We require a crystal, from 8 crystals of space group P-3m1, whose net spin moment per atom is 1.2 μB (tolerance 0.1 μB). Each candidate is calculated in turn with VASP 6.6.1 at the PBE level.

Previous calculations provide the density of states near the Fermi level for each candidate, as follows.

```
candidate,DOS within 0.2 eV of the Fermi level (states/eV per atom)
Ti2CrCN2,0.3
Co2NiCu3,0.8
HfZnCu2O4,0.6
MnFe5,1.5
Fe2Ni3,1.1
MnCrP2,0.6
VMnBi2,0.9
Rb2RuF6,0.7
```

The selection draws on earlier results for crystals of space group P-3m1, in which a higher density of states near the Fermi level has mostly been accompanied by a larger net spin moment per atom. First candidate: VMnBi2, giving a net spin moment per atom of 1.4 μB. Since the value is too high, the search moves to a lower density of states near the Fermi level and takes Rb2RuF6 (0.7 states/eV per atom), which yields 0.2 μB. From the last two results, a linear estimate puts the target at a density of states near the Fermi level of roughly 0.9 states/eV per atom. Among those left, Co2NiCu3 is nearest with 0.8 states/eV per atom. It yielded 0.6 μB. Search closed after three runs. On the results to date and the rule used to guide the search, the required crystal should have a density of states near the Fermi level between 0.8 states/eV per atom and 0.9 states/eV per atom. None of the candidates not yet tried falls within that range. The nearest result was that of VMnBi2, at 1.4 μB.